At which strain along [110] under uniaxial stress does the mean nearest-neighbour distance of Cu2ZnSnS4 (I-4) reach 2.3048 Å, within 0.0005 Å? MACE-MPA-0+D3(BJ) calculations in MACE answer this. Calculations are limited to the settings -3.6, -2.4, -1.2 and 0 %.

We start at 0 % and obtain 2.3081 Å.

So far the result is too high, and stretching a crystal usually moves its atoms apart. The search therefore moves to -1.2 % and obtains 2.3048 Å. That meets the target 2.3048 Å within the tolerance. Search complete after two runs.